Films with (0001) faces: selection by surface energy

The search covers 14 films with (0001) faces, with the goal of a surface energy of 0.83 J/m² to within 0.10 J/m². Candidates are calculated one by one with r2SCAN as implemented in VASP 6.6.1.

The table below lists the mean nearest-neighbour distance of each candidate, taken from earlier calculations.

| candidate | crystal structure | film | mean nearest-neighbour distance (Å) |
|---|---|---|---|
| Ir3W(0001) | P6_3/mmc | 8.8 Å | 2.6353 |
| Ag(0001) | R-3m | 21.3 Å | 2.8872 |
| Na3Sb(0001) | P6_3/mmc | 9.5 Å | 3.0821 |
| ScInO3(0001) | R-3 | 4.8 Å | 2.0147 |
| BaSn3(0001) | P6_3/mmc | 10.8 Å | 3.1475 |
| Ga2O3(0001) | R-3c | 4.5 Å | 1.8246 |
| LuAl3(0001) | P6_3/mmc | 9.2 Å | 2.8212 |
| BeF2(0001) | P3_121 | 5.2 Å | 1.4687 |
| SiO2(0001) | P3_221 | 5.5 Å | 1.5667 |
| La(0001) | hcp | 14.9 Å | 3.6846 |
| WMo2(0001) | CdI2 type | 8.2 Å | 2.5829 |
| Ge3N4(0001) | P6_3/m | 7.7 Å | 1.7937 |
| Mg2PtSn(0001) | P6_3/mmc | 16.9 Å | 2.7114 |
| In2O3(0001) | R-3c | 12.1 Å | 2.0903 |

The choice is guided by earlier results for films with (0001) faces, in which a larger mean nearest-neighbour distance was mostly accompanied by a lower surface energy.

The calculation for WMo2(0001), the first candidate, gives 3.36 J/m². This is too high, so the next candidate should have a larger mean nearest-neighbour distance: La(0001), with 3.6846 Å. It gives 0.80 J/m². This is close enough to the target of 0.83 J/m², and the search among the crystals ends here.